For AlH3 (R-3c), the biaxial strain in the (10-10) plane is sought at which the volume per atom equals 7.832 Å³, with a tolerance of 0.020 Å³. The values are obtained from calculations with LDA in GPAW. Only the settings -1, 0, +1 and +2 % are accessible to calculation.

An initial calculation at -1 % yields 7.576 Å³. It is known that stretching a crystal usually gives it more volume. As the value at this stage is too low, the search proceeds to +1 %, which gives 7.845 Å³.

The target is thereby reached within the tolerance, and the search closes after two runs. Interpolating between the calculated points, the target of exactly 7.832 Å³ would be reached at approximately +0.90 %.